Selecting one of the crystals of four elements by its bulk modulus

The problem is to find which of 11 crystals of four elements has a bulk modulus of 52.0 GPa, within 8.0 GPa. The bulk modulus is calculated with PET-OMAD-S in UPET 0.3.1, for one candidate at a time.

For each candidate, the mean nearest-neighbour distance has already been calculated. The table gives these values.

```
candidate	structure	mean nearest-neighbour distance (Å)
Ta3WSi4C8	I-4m2	1.9477
In8Sb4AsP3	P3m1	2.6325
HfNb3Si2C6	P3m1	1.9924
Ga6Sb2AsP3	P3m1	2.4168
Ti2Mo2CN	I-4m2	2.0152
Ta3Nb3PN5	C2	2.2034
Sc3Ga3In2N8	Pm	2.0099
MgCd5Se3S3	P3m1	2.5341
ZrSi4GeN8	R3m	1.8652
Hf2TiC2N	P3m1	2.2192
Al6As2PN3	Cm	2.0372
```

For crystals of four elements, earlier results indicate that the bulk modulus is mostly lower where the mean nearest-neighbour distance is larger. The choice of candidate is guided accordingly.

We begin with Ga6Sb2AsP3, for which the calculation gives 63.8 GPa.

As the result is too high, we proceed to MgCd5Se3S3, whose mean nearest-neighbour distance of 2.5341 Å is larger. The calculation gives 54.4 GPa.

This crystal is therefore the one sought, and the search ends here.